The pressure is sought at which the basal-plane lattice thermal conductivity at 300 K of GaAlN2 (P4/mmm) comes to 33.92 W/(m K), within 2.00 W/(m K). The basal-plane lattice thermal conductivity at 300 K is calculated with PBEsol in VASP 6.6.1. The admissible settings are 0, 5, 10 and 20 GPa, and no others.

The first run is at 0 GPa and gives 26.66 W/(m K).

Since the first run already sat at an end of the range and came out too low, every remaining candidate lies on one side of it. Next: 10 GPa. Result: 41.63 W/(m K).

By a straight line through the last two points, the target lies at about 4.8 GPa. Next run at 5 GPa, the nearest possible setting, gives 34.05 W/(m K).

This is within the tolerance, and the search ends.